Here we search for the biaxial strain in the (001) plane that brings the band gap of GeO2 (rutile) to 1.62 eV, to within 0.02 eV. Each trial is a calculation with PBEsol in Quantum ESPRESSO. Only -3.6, -2.4, -1.2 and 0 % are available as settings for the runs, and any answer must be chosen from among them.

The first run is made at 0 % and gives a value of 1.57 eV. Since the first run sat at the edge of the available settings and its value was too low, all remaining candidates lie on one side. Of these, −2.4 % comes next, and it gives 1.83 eV. Because the target is somewhere between the values at −2.4 % and 0 %, the next step is −1.2 %, which yields 1.69 eV. No setting hits the target 1.62 eV within the tolerance. It lies between the results for −1.2 % and 0 %, two neighbouring settings, and 0 % is the nearer of them, with 1.57 eV. A straight line between those two results would meet the target at about −0.5 %.